For PbO2 (Pbcn), the thickness of a film with (010) faces is adjusted until the minimum direct gap comes to 0.84 eV, within 0.02 eV. The minimum direct gap is calculated with r2SCAN+rVV10 in the unnamed code. Runs are available only at 5.9, 8.9, 11.9 and 14.8 Å.

At 14.8 Å, the first run gives 0.51 eV. The starting setting was the most extreme one available. Its value fell short of the target. Settings on the far side do not exist, so the search moved the other way. With 11.9 Å, the value is 0.59 eV.

The last step went the right way but not far enough. The next run is at 8.9 Å. It gives 0.68 eV. The step went the right way. It did not reach the target, so 5.9 Å is next. It gives 0.84 eV. The target of 0.84 eV is reached within the tolerance. The search ends here after four runs.